Goal: find which of 14 crystals of four elements has a refractive index of 1.985, within 0.050. We calculate the refractive index one candidate at a time with PBEsol in VASP.

From earlier calculations we already know the minimum direct gap for every candidate. Here they are:

| candidate | minimum direct gap (eV) |
|---|---|
| Li2Ga2TeSe3 (C2) | 1.95 |
| BaSrTi2O6 (Imm2) | 1.96 |
| KLaSn2O6 (P4/mmm) | 2.01 |
| ZrHf2GeO8 (I-42m) | 4.35 |
| Hf2TiGeO8 (P2) | 3.09 |
| Cs2AgBiCl6 (Fm-3m) | 2.67 |
| MgAlGaO4 (R3m) | 2.93 |
| Mg6TeSeO12 (R-3) | 2.84 |
| Ba6SiGeO10 (I-42m) | 3.13 |
| LiHfAlPd (F-43m) | 1.33 |
| TiBN2Cl (I-4m2) | 1.41 |
| HfTiGe2O6 (Amm2) | 2.42 |
| Li2MgC2O6 (R-3) | 5.20 |
| ScAlIn2N4 (R-3m) | 1.76 |

Earlier work on crystals of four elements suggests a rule of thumb: where the minimum direct gap is larger, the refractive index is mostly lower. We follow it here. The first run is Hf2TiGeO8, giving 2.175. Since the value exceeds the target, the next candidate is Ba6SiGeO10, whose minimum direct gap is larger at 3.13 eV. Its result is 1.992. That settles it: this is the crystal we were looking for.